The task is to find which of 11 films that contain zinc has an electron affinity of 3.882 eV, to within 0.040 eV. Calculations with PBEsol in Quantum ESPRESSO give the electron affinity of one candidate at a time. The following table reports the band gap of each candidate as known from earlier calculations.

```
candidate          crystal structure    film  band gap (eV)
LiZnN(110)              half-Heusler   5.2 Å          0.722
Zn2SeS(11-20)                    R3m   5.8 Å          2.109
ZnSiS3(010)                       Cc  11.1 Å          1.727
Mg4ZnO5(100)                    C2/m  17.2 Å          0.293
ZnIn4P4S(11-20)                  R3m   8.2 Å          1.271
MgZn2CdS4(11-20)                 R3m   7.8 Å          2.357
Zn4CdSe5(11-20)                  R3m   6.1 Å          1.795
Zn4CdSeS4(11-20)                 R3m   3.9 Å          2.506
Mg5ZnO6(100)                    C2/m   6.3 Å          3.039
ZnBe3Se2S2(11-20)                R3m   5.4 Å          1.806
Zn2Cd3S5(010)                     Cm   4.0 Å          2.273
```

The search draws on a trend among films that contain zinc: in earlier results, those with a larger band gap mostly show a smaller electron affinity.

First in line is Zn4CdSeS4(11-20), with a calculated electron affinity of 3.502 eV. Since the value is too low, the search moves to Zn2SeS(11-20), whose band gap is smaller at 2.109 eV. Its result is 3.713 eV. The last two results, joined by a straight line, reach the target at a band gap of about 1.791 eV. Next comes Zn4CdSe5(11-20), the closest left at 1.795 eV, which gives 3.872 eV. This crystal fits the target of 3.882 eV, and the search concludes after three runs in total.